**Finding a crystal with a target effective hole mass among crystals that contain germanium**

Which of 12 crystals that contain germanium has an effective hole mass of 1.03 mₑ, within 0.05 mₑ? We calculate the effective hole mass for one candidate at a time, with LDA in GPAW. All structures had first been relaxed with a separate method, rev-vdW-DF2. Here is the band gap of each candidate, as found in earlier calculations.

| candidate | band gap (eV) |
|---|---|
| Ge8TeSe5S2 (Pm) | 0.6 |
| Ge3SnO4 (Pm) | 0.9 |
| Zn2GePbO4 (P4mm) | 1.1 |
| GePbO2 (P4mm) | 1.0 |
| Ga2Ge2O5 (P-3m1) | 0.7 |
| Ge2TeS (R3m) | 0.5 |
| GeSnO2 (Aem2) | 1.4 |
| Zn2Ge3Sn3O8 (P4mm) | 0.8 |
| GeSnPCl (Pmn2_1) | 0.9 |
| Ge3PbTe3S (Pm) | 0.3 |
| GeSnPb2S4 (Pm) | 0.7 |
| GeSnF4 (P4/nmm) | 2.7 |

Among crystals that contain germanium, a larger band gap mostly goes with a larger effective hole mass, according to earlier results. This helps us choose.

Starting with Ge3PbTe3S, we get an effective hole mass of 0.70 mₑ. The result is below the target, so we move to a larger band gap. The crystal Zn2Ge3Sn3O8, at 0.8 eV, gives 1.53 mₑ. Fitting a straight line to the last two points suggests a band gap of about 0.5 eV. The candidate closest to that is Ge2TeS (0.5 eV): 0.22 mₑ. Since the value is too low, the next candidate has a larger band gap: Ga2Ge2O5 with 0.7 eV, giving 1.04 mₑ. So this is the crystal we wanted, found after four runs.